## Candidates among crystals that contain barium with a prescribed bulk modulus

To find a crystal with a bulk modulus of 158.2 GPa (tolerance 5.0 GPa) among 10 crystals that contain barium, we calculated candidates individually with MACE-MPA-0 in MACE.

The formation energy of each candidate, known from earlier calculations, is listed in the following table.

```
candidate	structure	formation energy (eV/atom)
Ba4ZrHfTi2O12	I4/mmm	-3.32
Ba3GaO5	I4/mcm	-2.41
Ba3Zn3As2TeO14	P321	-2.02
Ba2ZrHfAg4O8	P-1	-2.11
BaIn2SbP	P6_3mc	-0.50
Ba3SrCu4O8	Cm	-1.78
Ba6SiGeO10	I-42m	-2.80
BaSr2Nb3O9	P-3m1	-2.91
BaAuBi	P6_3/mmc	-0.80
BaTiS3	cubic perovskite	-1.61
```

The choice of the next candidate was based on earlier results for crystals that contain barium, in which a higher formation energy mostly accompanies a lower bulk modulus. With Ba3GaO5 as the first candidate, the bulk modulus is 61.9 GPa. With the value below the target, we turned to Ba4ZrHfTi2O12, whose formation energy is lower at -3.32 eV/atom, giving 159.2 GPa. This crystal is therefore the one sought, and the search ended after two runs.